At which pressure does the mean nearest-neighbour distance of LaCu2 (P6/mmm) come to 2.6373 Å, within 0.0020 Å? Calculations with PBEsol in Quantum ESPRESSO 7.5 answer this. You may choose from 0, 1.5, 3, 4.5 and 6 GPa, and no other settings are possible.

At 1.5 GPa, the first run gives 2.6626 Å.

So far the result is too high, and it is known that pressure usually brings the atoms closer together. The search therefore continues with 3 GPa and obtains 2.6511 Å.

Taking a straight line through the last two points, the target falls at about 4.8 GPa. Running at the nearest setting, 4.5 GPa, gives 2.6380 Å.

With this, the result is within the tolerance and we stop after three runs.